Runs with LDA in VASP 6.6.1 are used to find the biaxial strain in the (11-20) plane that brings the strain normal to the plane of Mg3SeS2 (P-3m1) to 1.27 %, within 0.10 %. The choice is limited to -2, -1, +1 and +2 %, since runs are possible only there.

The first result, at +2 %, is −1.07 %. The value so far is too low. Since a crystal that is stretched in a plane usually gets thinner across it, the next setting is +1 %, which gives −0.55 %. A straight line through the last two runs reaches the target at about −2.5 %. The nearest available setting, −2 %, gives 1.22 %. This is within the tolerance, so the search ends after three runs.

The table below lists all runs in the order in which they were made.

```json
[
  {"strain (%)": 2, "normal strain (%)": -1.07},
  {"strain (%)": 1, "normal strain (%)": -0.55},
  {"strain (%)": -2, "normal strain (%)": 1.22}
]
```